### Locating the biaxial strain in its plane at which AlN (single layer) reaches a target maximum zone-centre phonon frequency without LO shift

This section describes a search: at which biaxial strain in its plane does the maximum zone-centre phonon frequency without LO shift of AlN (single layer) come to 915 cm⁻¹, within 6 cm⁻¹? The calculations were done with PBE, using Quantum ESPRESSO 7.5. Keep in mind that calculations can be run only at -1.6, -0.8, 0, +0.8 and +1.6 %, so the answer has to be one of these settings.

We start at -0.8 % and obtain 886 cm⁻¹. Too low so far. We need a second point to see the trend, and a run at -1.6 % gives 919 cm⁻¹. Since this is within the tolerance, we stop here.